# Biaxial strain in the (0001) plane needed for a chosen volume per atom in In4TeSeS2 (P3m1)

Goal: find the biaxial strain in the (0001) plane that gives In4TeSeS2 (P3m1) a volume per atom of 28.1 Å³, to within 0.1 Å³. Each run is a PBE+D3(BJ) calculation in the unnamed plane-wave code. The search is limited to -3, -1.5, 0, +1.5 and +3 %. Runs at other settings are not possible.

Starting at 0 % yields 29.2 Å³.

The current value is too high, and stretching a crystal usually gives it more volume. We therefore try -3 % and get 28.1 Å³.

That is close enough to 28.1 Å³. The search stops after two runs.